Setting the number of layers for a given band gap of WSe2 (R3m)

This page records a search for the number of layers that gives WSe2 (R3m) a band gap of 1.37 eV, within 0.03 eV. All runs were made with rev-vdW-DF2 in Quantum ESPRESSO. Runs may be carried out at 1, 2, 3 and 5 layers, and at no other settings.

At 1 layer, a value of 1.62 eV is found in the first run. Too high a value was returned by the first run, made at an extreme setting. This left settings on a single side, of which 2 layers was taken next. It gave 1.36 eV. The result lies close enough to the target, and no further runs are needed. In total, two runs were made.